## Strain along [100] under uniaxial stress needed for a given volume per atom in Mn2Ni5Pt (P4/mmm)

This search looks for the strain along [100] under uniaxial stress at which the volume per atom of Mn2Ni5Pt (P4/mmm) comes to 11.869 Å³, to within 0.004 Å³. PET-OMat-S calculations, run in UPET. We can compute at -3, -2, -1 and 0 %, and at no setting in between.

Starting at 0 %: 11.933 Å³. As stretching a crystal usually gives it more volume, a value that is too high calls for a step toward -2 %. That run gives 11.872 Å³. This result is close enough to 11.869 Å³, and the search ends.